## The volume per atom of Ga2SeS (R3m) as a function of pressure, and where it hits the target

At which pressure does the volume per atom of Ga2SeS (R3m) reach 22.1 Å³, within 0.1 Å³? We answer this with PBE+D3(BJ) calculations in GPAW 26.7.0. The settings available for the runs are 0, 1.5, 3, 4.5 and 6 GPa, and no others.

First setting: 0 GPa. Result: 23.0 Å³.

The value so far is too high. Since pressure lowers the volume per atom, we move to 1.5 GPa, which gives 22.1 Å³. This is within the tolerance, so the search ends here.